The goal is a density of 5.526 g/cm³ for Zn3Cd4Te7 (Imm2), within 0.006 g/cm³. We vary the biaxial strain in the (001) plane and calculate each setting with PBE in VASP. Only -2.4, -1.6, -0.8 and 0 % are available as settings for the runs.

We begin with -1.6 %, which gives 5.564 g/cm³.

With the value too high, we turn to -0.8 %, because stretching a crystal usually lowers its density. This run gives 5.527 g/cm³. That is close enough to the target of 5.526 g/cm³, and the search ends.